Which of 13 crystals of three elements has a minimum direct gap of 1.3 eV, within 0.2 eV? We calculate the minimum direct gap one candidate at a time with LDA in Quantum ESPRESSO 7.5. All calculations start from structures relaxed with PBEsol. For every candidate, the mean atomic mass is known in advance. Here they are:

| candidate | structure | mean atomic mass (u) |
|---|---|---|
| BPO4 | P3_121 | 17.6 |
| TaNbO5 | Pmc2_1 | 50.6 |
| K2PdCl4 | P4/mmm | 46.6 |
| LiAlO2 | R-3m | 16.5 |
| SiGeO4 | P-42_1m | 27.5 |
| KAlO2 | Fd-3m | 24.5 |
| AlIn3N4 | Pmm2 | 53.4 |
| SiCO4 | P6_3mc | 17.3 |
| MgZnO2 | I-42d | 30.4 |
| HfSn3O8 | I-42m | 55.2 |
| MgZn2O3 | P3m1 | 33.8 |
| WTeO6 | Fm-3m | 50.9 |
| GaInO3 | R3c | 46.5 |

For crystals of three elements, earlier calculations suggest that the mean atomic mass and the minimum direct gap tend to move in opposite directions: a higher mean atomic mass mostly means a smaller minimum direct gap. That guides which candidate to try.

1. The first candidate is AlIn3N4, and its minimum direct gap comes out as 0.2 eV.
2. Below the target. K2PdCl4 has a lower mean atomic mass, 46.6 u, and gives 1.5 eV.

This crystal meets the requirement, which finishes the search after two runs.